I search 8 crystals of space group R-3 for a band gap of 1.78 eV, within 0.20 eV. Each candidate gets its own LDA calculation in GPAW.

The table below lists the volume per atom of each candidate from earlier calculations.

```
candidate  volume per atom (Å³)
MgGeO3                      9.5
MgGeSe3                    21.6
HfSnO3                     16.3
Al6Ru                      14.6
MgGeS3                     18.3
VOF                        10.1
MgHfB2O6                    9.5
SiSn3O8                     9.8
```

For crystals of space group R-3, earlier results show the band gap mostly falling as the volume per atom rises. I use this to pick the next candidate.

First comes VOF. Its band gap is 0.00 eV.

Too low, so I move to a smaller volume per atom. MgGeO3 has 9.5 Å³ and comes out at 4.18 eV.

The value is too high. Next is SiSn3O8, with a larger volume per atom of 9.8 Å³, and it gives 1.70 eV.

This lies within the tolerance, so the search ends with this crystal after three runs.